This memo covers a search through 17 crystals that contain ruthenium for a Grüneisen parameter of 2.387, with a tolerance of 0.030. I run PBEsol calculations in Quantum ESPRESSO on one candidate at a time. For each candidate, the formation energy is known from earlier calculations:

| candidate | formation energy (eV/atom) |
|---|---|
| LiGa2Ru (Heusler) | -0.3463 |
| ScRu (CsCl type) | -0.4903 |
| Al3Ru4Si (Im-3m) | -0.6855 |
| ScTi3Ru4 (Im-3m) | -0.6967 |
| TaRuWMo (F-43m) | -0.0928 |
| Al3Rh2Ru (P-3m1) | -0.9870 |
| Al3RhRu2 (P-3m1) | -0.8063 |
| CuRu (P4/mmm) | 0.3938 |
| Al2NiRu (Heusler) | -0.6664 |
| AlRu (NiAs type) | -0.3488 |
| AlRu (CsCl type) | -0.6263 |
| Al2Ru (Fddd) | -0.6890 |
| HfRu (CsCl type) | -0.7737 |
| GaRu (CsCl type) | -0.3039 |
| NbAlRu2 (P4/mmm) | -0.5651 |
| RuSe2 (Pa-3) | -0.4906 |
| LaRu2Si2 (I4/mmm) | -0.8926 |

My choice follows a trend from earlier results for crystals that contain ruthenium: a higher formation energy mostly means a larger Grüneisen parameter.

First run: Al2Ru, giving 1.667. Since the result is below the target, I picked a crystal with a higher formation energy: TaRuWMo, at -0.0928 eV/atom. It gives 1.999. Below the target, so next comes CuRu, whose formation energy is higher at 0.3938 eV/atom. It gives 2.391. This is the crystal I was looking for, so the search ends here.